**Adjustment of strain along [110] under uniaxial stress to set the volume per atom of MoSiGe (I4mm)**

At which strain along [110] under uniaxial stress does the volume per atom of MoSiGe (I4mm) come to 14.18 Å³, within 0.02 Å³? Runs with PET-OMAD-S in UPET were made to find out. Only the settings 0, +1.5, +3 and +4.5 % were available for the runs.

The run at 0 % came first and gave 14.03 Å³. With the value so far too low, the search moved to the side indicated by the physics, because stretching a crystal usually gives it more volume. The run at +1.5 % gave 14.18 Å³. The result fell within the tolerance, and no further runs were needed.